Finding a crystal with a chosen minimum direct gap among crystals of four elements

Which of these 8 crystals of four elements has a minimum direct gap of 1.851 eV, within 0.100 eV? We calculate the minimum direct gap with PW91 in VASP, one candidate at a time.

Earlier calculations provide the formation energy for all candidates, listed here.

```
candidate    structure  formation energy (eV/atom)
Sc2GaInO6           R3                       -2.65
HfTiPb2O6         Amm2                       -2.54
SrSnB2O6           R-3                       -2.51
LaYSc2O6        P4/mmm                       -3.30
BaHf2SnO6       P4/mmm                       -3.00
TiSnPb2O6         Pmm2                       -1.92
Zn3TeSeS          P3m1                       -0.62
Cd2SnPb2Se5        R3m                       -0.52
```

The search is guided by a trend seen in earlier results for crystals of four elements, where a higher formation energy mostly goes with a smaller minimum direct gap.

Our first calculation is for Zn3TeSeS, with a result of 0.332 eV. Too low. We therefore choose TiSnPb2O6, with a lower formation energy of -1.92 eV/atom, and obtain 1.915 eV. So this crystal fits the target within the tolerance, and we stop here.